Finding the strain along [001] under uniaxial stress that gives ScTaO4 (P2/c) a chosen volume per atom

At which strain along [001] under uniaxial stress does the volume per atom of ScTaO4 (P2/c) reach 12.054 Å³ within 0.010 Å³? Determined by calculations with SevenNet-l3i5 in SevenNet. Calculations can be run at -1.5, 0, +1.5 and +3 % and at no other settings.

At 0 % the value is 11.986 Å³. The value so far is too low. Since stretching a crystal usually gives it more volume, the next setting is +1.5 %, which gives 12.051 Å³. That matches 12.054 Å³ within tolerance, and the search stops here, after two runs.